For MgGeP2 (I-42d), at which share of Mg replaced by Be does the lattice parameter a come to 7.976 Å within 0.060 Å? This is settled by LDA calculations in GPAW 26.7.0. Only 0, 25, 50, 75 and 100 % are on offer as run settings.

We begin at 75 %, which gives 7.412 Å.

As the value is too low and a single run gives no direction, the next run is at 100 %. It comes out at 7.257 Å.

Wrong direction. Going to the other side, at 50 %, gives 7.592 Å.

That step helped but fell short, and the next run goes on to 25 %. Result: 7.809 Å.

Drawing a straight line through the last two points puts the target near 6 %. We run the nearest available setting, 0 %, and get 8.087 Å.

No setting hits the target. 0 % and 25 % are neighbours and 7.976 Å lies between their results, but neither is within the tolerance. Closest is 0 % at 8.087 Å. A straight line between the two reaches 7.976 Å at about 10 %.